Goal: among 12 crystals of space group P3m1, find one whose effective hole mass is 0.912 mₑ, allowing 0.030 mₑ either way. We run PBE+D3(BJ) in GPAW 26.7.0 for one candidate at a time. Earlier calculations give the minimum direct gap for each candidate:

| candidate | minimum direct gap (eV) |
|---|---|
| Zr3SeS5 | 1.00 |
| ZrHf3Se4S4 | 0.63 |
| ZrHf2SeS5 | 1.01 |
| CaPb2I6 | 2.33 |
| Mg2IBr3 | 3.00 |
| SiSnS4 | 1.25 |
| AlGa2InSe4 | 0.88 |
| Al2Ga5InSe8 | 0.91 |
| Ga2In6Se5S3 | 0.46 |
| Mo2SeS3 | 1.31 |
| TiPBr | 1.21 |
| AlB2Sb2As | 1.26 |

The choice is guided by a trend seen in earlier results for crystals of space group P3m1: the ones with a larger minimum direct gap mostly have a larger effective hole mass. First up is ZrHf3Se4S4, with an effective hole mass of 0.287 mₑ. The result is below the target, so we move to a larger minimum direct gap and try CaPb2I6, at 2.33 eV. It gives 0.914 mₑ. So this crystal matches within the tolerance, and the search stops here.